Using PBEsol in VASP 6.6.1, we look for the biaxial strain in the (001) plane at which the effective electron mass of CoSbS (P2_13) equals 4.609 mₑ to within 0.040 mₑ. For this question the available settings are -2.4, -1.6, -0.8 and 0 %. Intermediate values cannot be run.

The first run, at 0 %, gives 6.343 mₑ. Because the first run already sat at the end of the range and came out too high, every remaining setting lies on one side of it. We therefore continued with −1.6 % and obtained 4.624 mₑ. With this result inside the tolerance, the search is complete. It took two runs in total.